This exercise looks for a transverse speed of sound of 2.490 km/s, within 0.080 km/s, among 10 crystals that contain germanium. Candidates are run one after the other with PET-MAD-S 1.6 in UPET 0.3.1.

For each candidate the volume per atom is already known from previous calculations, as shown below.

| candidate | volume per atom (Å³) |
|---|---|
| Cu4GeSnTe6 (Cm) | 27.8 |
| Si9Ge (Cm) | 20.4 |
| Si2Ge2SnC (Imm2) | 19.1 |
| Ru4Si3Ge (R3) | 13.4 |
| Mg2Ge (antifluorite) | 21.5 |
| TiWSiGe (Pmm2) | 15.1 |
| Ge3Sn5Pb2 (Cm) | 32.8 |
| Ge3Sn2C (Imm2) | 22.1 |
| Hf3Ge3N8 (C2) | 12.4 |
| SiGe18Pb (Pm) | 23.7 |

The search is guided by earlier results for crystals that contain germanium: where the volume per atom is larger, the transverse speed of sound is mostly lower.

For Cu4GeSnTe6, the first candidate, the calculation gives 1.859 km/s.

The value is too low. SiGe18Pb, with a smaller volume per atom of 23.7 Å³, comes next and gives 2.509 km/s.

With this result the target of 2.490 km/s is met, and the search among the crystals is complete.